**Step by step: screening crystals of space group P3m1 for their elastic constant C11**

Here we search 10 crystals of space group P3m1 for one with an elastic constant C11 of 215 GPa, with a tolerance of 10 GPa. Each step is a PET-OMat-S calculation in UPET for a single candidate. Before we start, it helps to look at the volume per atom of each candidate, which is known from earlier calculations.

```
candidate    volume per atom (Å³)
B4PN3                        7.19
AlGa2Sb3                    30.08
Pd2RuMo3Si3                 16.75
HfTa2SiC2                   13.63
In2Ag2Bi                    25.56
HgPbSeS                     33.68
ZnCoO2                      12.36
Al6Pt3Ir                    16.15
Al6SbAs5                    24.60
GaAlAs2                     23.67
```

A useful pattern from earlier results: among crystals of space group P3m1, a larger volume per atom mostly comes with a lower elastic constant C11. We will use this as a guide.

1. The first candidate is B4PN3, and its elastic constant C11 comes out as 320 GPa.
2. Too high. The next candidate should have a larger volume per atom, so we take Pd2RuMo3Si3, at 16.75 Å³, and get 215 GPa.

We are now close enough to the target of 215 GPa, and this crystal is the one we wanted.